Finding the share of Sc replaced by Al that gives Sc2O3 (R-3c) a chosen volume per atom

At which share of Sc replaced by Al does the volume per atom of Sc2O3 (R-3c) reach 10.73 Å³, within 0.10 Å³? Calculations with PBEsol in the unnamed plane-wave code answer this. For this question the available settings are 0, 25, 50, 75 and 100 %. No other values can be computed.

Starting at 0 %, the calculation gives 11.51 Å³. The search began at the edge of the available settings, where the result came out too high. This leaves one direction open, and the run with 25 % gives 10.69 Å³. The target, 10.73 Å³, is reached within the tolerance, so the search ends.